**A worked search: the volume per atom of crystals of space group P6_422**

Which of 9 crystals of space group P6_422 had a volume per atom of 25.69 Å³, within 0.70 Å³? To find out, we calculated the volume per atom of one candidate at a time, using r2SCAN in GPAW 26.7.0.

We already had the mean atomic mass of all candidates, as shown in the table below.

| candidate | mean atomic mass (u) |
|---|---|
| MoSi2 | 50.7 |
| TaRu2 | 127.7 |
| NbSi2 | 49.7 |
| SiO2 | 20.0 |
| CrSi2 | 36.1 |
| WSi2 | 80.0 |
| HgTe | 164.1 |
| ZnTe | 96.5 |
| CdTe | 120.0 |

From earlier results we knew that, for crystals of space group P6_422, the volume per atom mostly rose with the mean atomic mass. So when we needed a larger volume per atom, we looked at candidates with a higher mean atomic mass.

The first candidate was CrSi2, and its volume per atom came out as 11.64 Å³. Since the value was too low, the next candidate needed a higher mean atomic mass. We took CdTe (120.0 u), which gave 31.19 Å³. The last two results defined a straight line, which met the target at a mean atomic mass of about 96.4 u. We chose ZnTe (96.5 u) as the closest match and obtained 25.67 Å³. This crystal met the target of 25.69 Å³ within the tolerance, so we stopped.